Searching single layers for a given net spin moment per atom

Target: a net spin moment per atom of 0.232 μB, give or take 0.050 μB. Candidates: 12 single layers. Method: WC in SIESTA, one crystal per run. Known densities of states near the Fermi level of the candidates, from earlier calculations:

```
candidate  DOS within 0.2 eV of the Fermi level (states/eV per atom)
VS2                                                            0.744
FeClO                                                          0.858
FeBr2                                                          0.867
FeCl2                                                          0.739
ZrTaMoTe6                                                      0.609
V2SnS6                                                         0.710
NiIF                                                           0.357
FeI2                                                           1.032
ZrTaMoS6                                                       0.572
ZrTaMoSe6                                                      0.520
CrFeO4                                                         1.062
CoNiO4                                                         0.446
```

Earlier results on single layers link the two properties. Where the density of states near the Fermi level is higher, the net spin moment per atom is mostly larger as well, and this guides which candidate to try. Starting with ZrTaMoS6, we get a net spin moment per atom of 0.059 μB. Below target. Next is ZrTaMoTe6, with a higher density of states near the Fermi level of 0.609 states/eV per atom. Result: 0.022 μB. ZrTaMoTe6 went the wrong way, against the rule of thumb. The density of states near the Fermi level does not decide everything. We continue. Since that is too low, we pick a crystal with a higher density of states near the Fermi level, namely V2SnS6 at 0.710 states/eV per atom. It gives 0.216 μB. So this is the crystal we were looking for.